### The biaxial strain in the (100) plane at which Ti4CN3 (Cmmm) attains a prescribed strain normal to the plane

We search for the biaxial strain in the (100) plane that gives Ti4CN3 (Cmmm) a strain normal to the plane of 0.582 % within 0.060 %. The strain normal to the plane is calculated with PBEsol in VASP 6.6.1. Only the settings -1, -0.5, +0.5 and +1 % are available for calculation.

At +0.5 %, the first run yields -0.272 %. The last result was too low. The relevant physical fact is that a crystal that is stretched in a plane usually gets thinner across it. Accordingly, -0.5 % was chosen next. This run gave 0.283 %.

The last two runs, joined by a straight line, point to about -1.04 %. The closest available setting, -1 %, gives 0.573 %. The deviation from 0.582 % is within the tolerance. In total, the search took three runs.